# Finding the pressure that gives Cs2Se (P6_3/mmc) the band gap we want

The question was at which pressure the band gap of Cs2Se (P6_3/mmc) reaches 1.93 eV, within 0.02 eV. I answered it with PBE calculations in FLEUR. Runs are possible at 0, 0.5, 1 and 2 GPa and at no setting in between.

The first run, at 2 GPa, gave 2.16 eV.

After the first result came back too high at an end of the range, the search could only go one way. 0.5 GPa was next in line and returned 1.94 eV. Since that falls inside the tolerance, no further runs were needed. In total it took two runs.